## Screening crystals of three elements for a target density

Problem: which of 9 crystals of three elements has a density of 3.186 g/cm³, within 0.200 g/cm³? The density is calculated for one candidate at a time with SCAN+rVV10 in VASP. Already available for each candidate is its mean atomic mass, as listed here.

```
candidate  structure  mean atomic mass (u)
Al6C3N2         R-3m                 20.54
CdCN2           R-3m                 38.11
InGeTe3        P-31m                114.05
TiBiO3          R-3c                 60.97
GaAgO2         I-42d                 52.40
BiVO4       I4_1/amd                 53.99
HfCdO3           R-3                 67.78
Mo3AsP2        P-62c                 70.79
TaW5Mo2       I4/mmm                161.51
```

Among crystals of three elements, earlier results show that the density is mostly higher where the mean atomic mass is higher. This rule guides the search. The first candidate is CdCN2, whose density comes out as 4.843 g/cm³. To bring the result down, the search picks a crystal with a lower mean atomic mass: Al6C3N2 (20.54 u). It gives 3.074 g/cm³. That result matches the target of 3.186 g/cm³, and the search stops after two runs.